The substitution energy of lead-doped crystals: looking for a match

One at a time, 12 lead-doped crystals are examined with PET-OMat-S+D3(BJ) in UPET to find a crystal whose substitution energy comes to 4.95 eV, within 0.20 eV. Earlier calculations provide the distance to the site's neighbours of each candidate, as listed below.

| candidate | crystal structure | defect | mean distance to neighbours (Å) |
|---|---|---|---|
| Y2MgS4 | spinel | Pb-doped, cell of 28 atoms | 2.83 |
| BiSbBr6 | R3 | Pb-doped, cell of 32 atoms | 3.01 |
| Bi4Sb2Te9 | – | Pb-doped, sheet, cell of 30 atoms | 3.21 |
| SrF2 | I4/mmm | Pb-doped, −2.25% biaxial strain in the (001) plane, cell of 24 atoms | 2.53 |
| Al2GaInP4 | Pm | Pb-doped, cell of 32 atoms | 2.58 |
| Bi3SbTe6 | Cm | Pb-doped, cell of 30 atoms | 3.20 |
| AlGa4As5 | I-4 | Pb-doped, cell of 40 atoms | 2.71 |
| Na3CaYSe4 | P-43m | Pb-doped, cell of 36 atoms | 3.01 |
| Al2In3As3P2 | R3m | Pb-doped, cell of 30 atoms | 2.68 |
| Ga2S3 | Cc | Pb-doped, cell of 30 atoms | 2.71 |
| LaAuO2 | P6_3/mmc | Pb-doped, cell of 32 atoms | 2.53 |
| TiBr3 | – | Pb-doped, sheet, cell of 32 atoms | 2.94 |

Previous results for lead-doped crystals reveal that the distance to the site's neighbours and the substitution energy tend to move in opposite directions, those with a larger distance to the site's neighbours mostly having a lower substitution energy. This helps to narrow the search.

For Pb-doped Al2In3As3P2, the first crystal examined, the result is 1.33 eV. With the value below the target, Pb-doped SrF2 is chosen for its smaller distance to the site's neighbours of 2.53 Å. Its result is 4.80 eV. This crystal is therefore the one sought, and the search ends here.